**The longitudinal speed of sound of crystals of the Cu3Au type and the search for a wanted value**

The aim of this search is to find which of 10 crystals of the Cu3Au type has a longitudinal speed of sound of 4.2 km/s, within 0.1 km/s. The longitudinal speed of sound is calculated with PET-MAD-S 1.6 in UPET for one candidate at a time. Earlier calculations give the mean nearest-neighbour distance for each candidate, as shown in the following table.

| candidate | mean nearest-neighbour distance (Å) |
|---|---|
| ZrIn3 | 3.16 |
| Cu3Rh | 2.58 |
| Al3Rh | 2.71 |
| YAl3 | 3.01 |
| Al3In | 2.96 |
| NbIr3 | 2.76 |
| AgSn3 | 3.26 |
| NaIn3 | 3.29 |
| BaIn3 | 3.53 |
| ZrZn3 | 2.85 |

For crystals of the Cu3Au type, it is known from earlier results that the mean nearest-neighbour distance and the longitudinal speed of sound mostly move in opposite directions: those with a larger mean nearest-neighbour distance tend to have a lower longitudinal speed of sound. This served as a guide in choosing.

Starting with NaIn3, the calculated longitudinal speed of sound is 2.9 km/s. Since the result lies below the target, the next candidate should have a smaller mean nearest-neighbour distance. This is YAl3, with 3.01 Å, and its calculation gives 6.4 km/s. The last two results define a straight line that reaches the target at a mean nearest-neighbour distance of about 3.19 Å. Of the candidates not yet calculated, ZrIn3 (3.16 Å) is closest, and its result is 3.2 km/s. The search therefore ends here. Following the guiding rule and the values computed so far, a mean nearest-neighbour distance between 3.01 Å and 3.16 Å would be expected for the crystal sought, although no untried candidate falls between these two values. The nearest result, against a target of 4.2 km/s, was 3.2 km/s for ZrIn3.